# Band gap of YOF (P4/nmm) as a function of pressure

The task is to find the pressure at which the band gap of YOF (P4/nmm) reaches 5.07 eV, within 0.01 eV. PBEsol calculations in the unnamed plane-wave code provide the answer. The setup permits calculations at -2, -1, 0, 0.3, 0.7, 1.5, 3, 5, 7.5 and 10 GPa and at no other settings.

At 0.7 GPa, the first run yields 5.05 eV.
Too low. Since one point does not fix the direction, a second run at 10 GPa follows and yields 5.21 eV.
The linear estimate from the last two runs puts the target near 1.86 GPa. We run the closest setting, 1.5 GPa, and get 5.07 eV.
That meets the target of 5.07 eV within the tolerance, and the search stops.